## Choosing among crystals that contain hafnium by formation energy

Which crystal has a formation energy of -3.770 eV/atom, within 0.100 eV/atom? There are 13 crystals that contain hafnium to choose from. We calculate the formation energy for one at a time, with LDA in VASP 6.6.1. We already know the mean nearest-neighbour distance of every candidate from earlier calculations. The values are as follows.

| candidate | structure | mean nearest-neighbour distance (Å) |
|---|---|---|
| SrHf2SnO6 | Amm2 | 2.08 |
| Y2HfSiO7 | Cm | 1.84 |
| HfTaNb2N4 | P2/m | 2.18 |
| HfNbV2S8 | P2/m | 2.33 |
| Hf2TeSO2 | P2_1 | 2.26 |
| Ca4HfSn3O12 | P-1 | 2.10 |
| Hf2GeSnO8 | Immm | 1.96 |
| HfWCN | P31m | 2.19 |
| HfTiOs2As2 | Amm2 | 2.53 |
| HfTi3Ge2 | I4mm | 2.64 |
| HfTa3Si4 | Pm | 2.49 |
| Sr2HfTiO6 | P4/mmm | 2.12 |
| MgHfBi2O6 | R3 | 2.09 |

Among crystals that contain hafnium, a larger mean nearest-neighbour distance mostly goes with a higher formation energy. This is known from earlier results, and it guides our choice.

For HfWCN, the first candidate, we get -0.842 eV/atom. The result lies above the target. So we turn to Y2HfSiO7, which has a smaller mean nearest-neighbour distance of 1.84 Å. Its value is -3.730 eV/atom. This crystal is the one we were looking for.